The question here is at which strain along [100] under uniaxial stress the mean nearest-neighbour distance of ZnIn2O4 (Pnma) reaches 2.033 Å, within 0.001 Å. We'll answer it with MACE-MPA-0 calculations in MACE. The runs are limited to -2.4, -1.2, 0, +1.2 and +2.4 %, with nothing in between.

Our first run is at 0 %, and it comes out at 2.024 Å. So far the result is too low. The physics helps here: stretching a crystal usually moves its atoms apart. Following that, we pick +2.4 %, which comes out at 2.033 Å. This result meets the target within the tolerance, and with two runs made, we're finished.